Our goal here: a mean nearest-neighbour distance of 2.0919 Å for GaBP2 (P-4m2), within 0.0020 Å, by choosing the right biaxial strain in the (110) plane. All runs are done with LDA in CP2K. The available settings are -1.2, 0, +1.2 and +2.4 %. Nothing in between can be computed.

The first setting is +1.2 %, which gives 2.1011 Å. We know that stretching a crystal usually moves its atoms apart. With the current value too high, that points towards 0 %, and the run there gives 2.0910 Å. That is close enough to 2.0919 Å, and the search ends after two runs. For the record, interpolation between runs gives about +0.11 % for exactly 2.0919 Å.